The task is to find a crystal with a mean nearest-neighbour distance of 2.40 Å, within 0.04 Å, among 13 crystals of space group Pm. The mean nearest-neighbour distance of each candidate is computed separately with PBE in Quantum ESPRESSO.

The mean atomic mass is already known for each candidate:

| candidate | mean atomic mass (u) |
|---|---|
| CoNiSi4Ge2 | 46.90 |
| Zr4Ti3VSi8 | 49.01 |
| LiAgCO3 | 29.14 |
| CoPdPt2Si4 | 83.48 |
| SrCaHf2O4F4 | 52.06 |
| NiAg5Sn2 | 104.43 |
| Al2GaIn5N8 | 50.62 |
| PdPt2RuSi4 | 88.75 |
| HfTiV2O8 | 38.02 |
| ScAl3N4 | 22.74 |
| TiSnPb2O6 | 67.70 |
| SiGeSn2C2N8 | 33.87 |
| Ga3AlN4 | 36.52 |

For crystals of space group Pm, earlier results indicate that the mean nearest-neighbour distance is mostly larger where the mean atomic mass is higher. The choice of candidates follows this trend. For TiSnPb2O6, the first candidate, the calculation gives 2.06 Å. The result falls short of the target. We therefore choose PdPt2RuSi4, whose mean atomic mass is higher (88.75 u), and obtain 2.43 Å. The search therefore ends with this crystal.